Search over thickness of a film with (11-20) faces for a prescribed density of states near the Fermi level of HfTiN2 (P-6m2)

Objective: find the thickness of a film with (11-20) faces at which the density of states near the Fermi level of HfTiN2 (P-6m2) reaches 0.589 states/eV per atom within 0.004 states/eV per atom. Each run is a PBEsol calculation in VASP. Runs are available only at the following settings: 4.5, 6.1, 7.6 and 9.1 Å.

Starting at 4.5 Å, the result is 0.671 states/eV per atom. The initial run, at the outermost available setting, gave a value that is too high. One side of the range is left. 6.1 Å is tried next and yields 0.660 states/eV per atom. The target has not yet been reached in the direction of the last step, so the setting is moved further, to 7.6 Å. Result: 0.613 states/eV per atom. Moving further in the same direction, to 9.1 Å, gives 0.587 states/eV per atom. This meets the target within the tolerance, which concludes the search.